Picking a crystal by its maximum zone-centre phonon frequency without LO shift from crystals that contain gallium

Which of these 14 crystals that contain gallium has a maximum zone-centre phonon frequency without LO shift of 430.0 cm⁻¹, within 20.0 cm⁻¹? We calculate the maximum zone-centre phonon frequency without LO shift for one candidate at a time, using r2SCAN+D3(BJ) in the unnamed code.

Before we start, it helps to look at the bulk modulus of each candidate. These values come from earlier calculations:

| candidate | structure | bulk modulus (GPa) |
|---|---|---|
| GaInN2 | R-3m | 214.8 |
| ScGaAu2S4 | P-3m1 | 78.4 |
| ZnGaIn3CdO8 | R3m | 159.6 |
| GaInCu2O4 | P-3m1 | 156.0 |
| ScGaAu2Se4 | P-3m1 | 63.2 |
| GaSe | R3m | 31.1 |
| Ba6GaN5 | P6_3/mcm | 57.7 |
| Sc3ZnGaCdO8 | R3m | 166.9 |
| YScGaN3 | P3m1 | 201.7 |
| YSc2GaN4 | I4/mmm | 201.1 |
| Ga2TeSe | P-6m2 | 28.0 |
| Al3Ga2InP6 | P31m | 88.2 |
| ScGaIn2O6 | R3 | 193.1 |
| GaN | wurtzite | 201.0 |

Earlier results for crystals that contain gallium show that those with a higher bulk modulus mostly have a higher maximum zone-centre phonon frequency without LO shift. We use this to guide our choice. We start with ScGaAu2Se4. Its maximum zone-centre phonon frequency without LO shift comes out as 321.2 cm⁻¹. We are below the target, which points to a higher bulk modulus. The next candidate is Al3Ga2InP6, with a bulk modulus of 88.2 GPa, and it gives 433.3 cm⁻¹. This crystal matches the target of 430.0 cm⁻¹, so we are done after two runs.